### Setting the mean nearest-neighbour distance of KIn2PC (P4mm): a search over biaxial strain in the (110) plane

At which biaxial strain in the (110) plane does the mean nearest-neighbour distance of KIn2PC (P4mm) reach 2.529 Å, within 0.001 Å? This is answered with MACE-MPA-0 calculations in MACE 0.3.16. Runs are available only at -2.25, -1.5, -0.75 and 0 %.

First run, at 0 %: 2.537 Å. The value is too high. Since stretching a crystal usually moves its atoms apart, the next setting is -0.75 %, which gives 2.529 Å. This is within tolerance. The search ends.